For AuHg2Bi (F-43m), the density is to reach 14.46 g/cm³, within 0.06 g/cm³. The pressure needed for this is found with r2SCAN calculations in GPAW. Runs are available only at 0, 1.5, 3 and 6 GPa.

The first setting is 0 GPa. It gives 13.88 g/cm³. The result so far is too low. Since pressure raises the density, the next setting is 3 GPa. It gives 14.49 g/cm³. This is within the tolerance. The search ends here. Interpolating between the runs gives about 2.85 GPa for exactly 14.46 g/cm³.